At which pressure does HC2 (P2_1/c) attain a minimum optical phonon frequency of 56.38 cm⁻¹, within a tolerance of 0.90 cm⁻¹? Calculations with rVV10 in the unnamed plane-wave code are used to answer this. Runs can be carried out at 0, 1, 2 and 3 GPa only.

The first run, at 0 GPa, gives 38.81 cm⁻¹. With the first run placed at the limit of the range and its value below the target, the choice of direction is fixed. The workflow proceeds to 2 GPa, for which the result is 51.69 cm⁻¹. On a linear estimate from the last two runs, the target lies near 2.7 GPa. The closest setting available is 3 GPa, and the result there is 56.05 cm⁻¹. This value agrees with the target of 56.38 cm⁻¹ within the tolerance, so no further run is required.

All runs discussed in this section are collected in the following table, ordered as they were made.

| pressure (GPa) | min. optical phonon at Γ (cm⁻¹) |
|---|---|
| 0 | 38.81 |
| 2 | 51.69 |
| 3 | 56.05 |